We seek the strain along [0001] under uniaxial stress at which AlGa2InO6 (R3) has a minimum direct gap of 2.60 eV, to within 0.01 eV, and we use LDA in GPAW 26.7.0 to find it. The geometries rest on PBEsol, with which we relax each crystal before the calculations reported here. Our calculations admit no settings other than -3, -1.5, 0, +1.5 and +3 %.

The search opens with a run at 0 %. It yields 2.69 eV. This value is too high, and one run does not tell us which way to go, so we add a second run at +3 %. It gives 2.49 eV. Drawing a straight line through the last two results, we expect the target at about +1.3 %. The nearest setting we can use is +1.5 %, which yields 2.60 eV. This meets the target 2.60 eV within the tolerance and ends the search after three runs.

The table that follows records each of these runs, arranged in the order in which they took place.

| strain (%) | minimum direct gap (eV) |
|---|---|
| 0 | 2.69 |
| 3 | 2.49 |
| 1.5 | 2.60 |